**Searching sheets that contain selenium for a target electron affinity**

Which of 13 sheets that contain selenium has an electron affinity of 4.238 eV, within 0.050 eV? We calculate the electron affinity for one candidate at a time, with r2SCAN+rVV10 in VASP 6.6.1.

Earlier calculations supply one number per candidate: its band gap. The table gives these numbers.

| candidate | form | band gap (eV) |
|---|---|---|
| Pb2TeSe | single layer | 1.2 |
| VCrP2Se8 | 2 layers | 0.3 |
| Mo2SeS3 | 2 layers | 1.4 |
| Zr2HfSnSe8 | 2 layers | 0.4 |
| Sb4Te3Se3 | 2 layers | 0.3 |
| ZrHfSn2Se8 | single layer | 0.9 |
| InSe | single layer | 2.1 |
| HfSe2 | single layer | 1.0 |
| WMoTe3Se | 2 layers | 1.2 |
| PtSnSe4 | 3 layers | 0.7 |
| Bi2Se2S | single layer | 1.2 |
| SnSe2 | single layer | 1.1 |
| PtSe2 | parallel, Se over Pt | 1.0 |

Earlier results for sheets that contain selenium show a pattern. Those with a larger band gap mostly have a smaller electron affinity. This guides the choice of the next candidate. For HfSe2, the first candidate, the electron affinity is 4.934 eV. To bring the value down, we need a larger band gap. Mo2SeS3 has 1.4 eV and gives 4.519 eV. Too high. InSe has a larger band gap, namely 2.1 eV, so it comes next. It gives 4.218 eV. The result is within the tolerance of the target value. This crystal is the answer.